Share of Ge replaced by N needed to reach a target lattice parameter a in Ge (diamond)

We look for the share of Ge replaced by N at which the lattice parameter a of Ge (diamond) equals 5.721 Å, allowing a tolerance of 0.006 Å. The answer comes from calculations with CHGNet 0.3.0 in the chgnet package. For this question, results exist at 0, 1.85, 3.12 and 6.25 % only.

At 0 %, the starting point, the result is 5.758 Å.

The search began at one boundary of the settings, where the value proved too high. Moving to the only side left, it tries 1.85 % and finds 5.723 Å. This is within the tolerance, so the search ends here.